The mean nearest-neighbour distance of InS (C2/m) versus the biaxial strain in the (001) plane, and where it meets the target

To find the biaxial strain in the (001) plane at which the mean nearest-neighbour distance of InS (C2/m) comes to 2.5496 Å (within 0.0005 Å), I ran revPBE+D3(BJ) calculations in CP2K. As for the grid, it covers -1, -0.5, 0, +0.5 and +1 % and nothing in between, since no other settings could be run.

At 0 %, the first calculation comes out at 2.5517 Å.

Given that stretching a crystal usually moves its atoms apart and that the result is too high, -0.5 % is next. That run returned 2.5499 Å. With that, the target is met within tolerance and no further runs are needed.